At which share of Sc replaced by Y does the lattice parameter a of Sc5InN6 (C2/m) reach 17.3667 Å, within 0.0600 Å? Calculations with PBE in VASP answer this question. At present, runs can be set up at 0, 40, 60, 80 and 100 % only.

At 80 %, the first run gives 17.6050 Å.

Too high so far. A single run cannot show the direction, so the next run is at 40 %, which gives 17.1976 Å.

A straight line through the last two runs reaches the target at about 57 %. The nearest available setting is 60 %, which gives 17.3947 Å.

That is close enough to 17.3667 Å, so the search stops after three runs.